The question considered here is which biaxial strain in the (0001) plane gives Al2InN3 (P3m1) a band gap of 2.90 eV, to within 0.02 eV. It is answered with PBE0@PBE calculations carried out in GPAW. Relaxation of the crystal structures was carried out in advance with PBEsol. The set of settings at which calculations were possible is limited to -4.5, -3, -1.5 and 0 %.

The first calculation, at 0 %, gives 2.97 eV. A value that is too high at an extreme setting leaves only one direction open. Accordingly, −3 % was examined next, and it gave 2.81 eV. On a linear estimate from the last two points, the target should be reached at roughly −1.3 %. At −1.5 %, the nearest setting available, the calculation gives 2.90 eV. The result at −1.5 %, 2.90 eV, satisfies the target, so −1.5 % is taken as the answer.